Out of 10 iron-doped crystals, we want the one with a change in volume per atom of -1.289 %, give or take 0.100 %. Each candidate gets its own MACE-MPA-0 run in MACE 0.3.16. Earlier calculations gave the distance to the site's neighbours for every candidate. The table lists them.

| candidate | crystal structure | defect | mean distance to neighbours (Å) |
|---|---|---|---|
| MgZn3O4 | P3m1 | Fe-doped, cell of 32 atoms | 2.0391 |
| MgZnSe2 | P-4m2 | Fe-doped, cell of 32 atoms | 2.4756 |
| Bi2Te | P-3m1 | Fe-doped, cell of 36 atoms | 2.7075 |
| NaBeAs | P6_3/mmc | Fe-doped, cell of 24 atoms | 2.3114 |
| CoNiSn4 | P4/mmm | Fe-doped, cell of 24 atoms | 2.7005 |
| CoNiSi4 | Pmmn | Fe-doped, cell of 24 atoms | 2.3281 |
| EuAl2GaAs | P3m1 | Fe-doped, cell of 30 atoms | 2.5626 |
| Li2ZnSnSe4 | I-4 | Fe-doped, cell of 32 atoms | 2.4150 |
| CoPdO2 | R-3m | Fe-doped, cell of 28 atoms | 2.0255 |
| SiGeO4 | Cmmm | Fe-doped, cell of 24 atoms | 1.9482 |

In iron-doped crystals, earlier results link the two the other way round. A larger distance to the site's neighbours mostly means a smaller change in volume per atom. We let that steer the choice.

Let's begin with Fe-doped Bi2Te. We get -3.420 %. The value is too low, so we move to a smaller distance to the site's neighbours. We take Fe-doped Li2ZnSnSe4 (2.4150 Å) and get -0.571 %. Linear estimate: a distance to the site's neighbours of about 2.4887 Å. Closest remaining: Fe-doped MgZnSe2, at 2.4756 Å. Value: -1.230 %. Good. This is the crystal we wanted.